We want the biaxial strain in the (0001) plane at which the density of Ba2LaTaO6 (R-3) comes to 7.02 g/cm³, give or take 0.01 g/cm³, and we are finding it with PBEsol in VASP 6.6.1. Runs are only possible at -2, -1, 0, +1 and +2 %.

At −2 %, the starting point, the result is 7.28 g/cm³. So far the result is too high. Since stretching a crystal usually lowers its density, we moved to 0 % next, and that gave 7.17 g/cm³. The linear estimate from the two most recent runs is about +2.7 %, so we went to the nearest available setting, +2 %. That gives 7.02 g/cm³. That is within the tolerance, so the search ends here after three runs.